Finding the strain along [1-100] under uniaxial stress at which In6WO12 (R-3) reaches a target transverse strain

We want a transverse strain of 0.16 % for In6WO12 (R-3), within 0.03 %. The setting to change is the strain along [1-100] under uniaxial stress. All runs are r2SCAN calculations in VASP. We can only run the calculation at -1, -0.5, +0.5 and +1 %. No other settings are available.

At +1 %, the first run gives −0.33 %. The last run gives a value that is too low. The next setting follows from the fact that a crystal that is stretched in one direction usually shrinks across it. It is −0.5 %, and it gives 0.17 %. The value matches 0.16 % within the tolerance, and no further run is needed. To hit 0.16 % exactly, the setting would be about −0.470 %, interpolated between the runs.